# Screening crystals of space group Pca2_1 for a target density

Target: a density of 8.13 g/cm³, within 0.20 g/cm³, among 10 crystals of space group Pca2_1. Each candidate is calculated in turn using r2SCAN in the unnamed code.

The mean atomic mass of each candidate is already known and is listed below.

```
candidate  mean atomic mass (u)
ZrO2                         41
TiS2                         37
HfO2                         70
ZrS2                         52
LiSiNO                       16
HfS2                         81
ZnAlNO                       31
ZnSnN2                       53
NiAsP                        55
HfSe2                       112
```

In crystals of space group Pca2_1, as earlier results show, a higher density mostly accompanies a higher mean atomic mass. The search uses this as a guide. First comes TiS2. Its density is 3.56 g/cm³. As the value is below the target, HfS2 is chosen next for its higher mean atomic mass of 81 u. It yields 6.79 g/cm³. The last result is too low, so a crystal with a higher mean atomic mass comes next: HfSe2, at 112 u. It gives 8.13 g/cm³. Close enough to 8.13 g/cm³, so this crystal is the one looked for.